# Candidates among crystals of space group Cmcm that contain oxygen for a required mean nearest-neighbour distance

Calculations with PBE in VASP were performed for one candidate at a time, in order to identify among 16 crystals of space group Cmcm that contain oxygen one whose mean nearest-neighbour distance is 1.82 Å, within 0.03 Å.

The candidates are listed below together with their known mean atomic mass.

<table>
<tr><th>candidate</th><th>mean atomic mass (u)</th></tr>
<tr><td>WO3</td><td>57.96</td></tr>
<tr><td>SrCoSO</td><td>48.65</td></tr>
<tr><td>SrBiBrO2</td><td>81.70</td></tr>
<tr><td>NbPO4</td><td>31.31</td></tr>
<tr><td>HgIrO3</td><td>88.16</td></tr>
<tr><td>LiTaO3</td><td>47.18</td></tr>
<tr><td>CaCoSO</td><td>36.77</td></tr>
<tr><td>LiCuO</td><td>28.83</td></tr>
<tr><td>InCd2O</td><td>88.91</td></tr>
<tr><td>CaBi2O4</td><td>74.58</td></tr>
<tr><td>TaAsO4</td><td>53.31</td></tr>
<tr><td>WMoO6</td><td>46.97</td></tr>
<tr><td>Y2SiO5</td><td>35.74</td></tr>
<tr><td>TaAgO3</td><td>67.36</td></tr>
<tr><td>LaY2NbO7</td><td>47.42</td></tr>
<tr><td>Lu3TaO7</td><td>74.35</td></tr>
</table>

Among crystals of space group Cmcm that contain oxygen, a higher mean atomic mass has been found in earlier results to go mostly with a larger mean nearest-neighbour distance, and the choice of candidates was guided accordingly.

The first candidate is HgIrO3, whose mean nearest-neighbour distance was calculated as 2.10 Å.

A crystal with a lower mean atomic mass was needed after this high value, and TaAgO3, at 67.36 u, was calculated, giving 1.97 Å.

A straight line through the last two results indicates a mean atomic mass near 43.36 u. Among those left, WMoO6 (46.97 u) is nearest and gave 1.82 Å.

The result matches the target of 1.82 Å, and the search among the crystals was ended.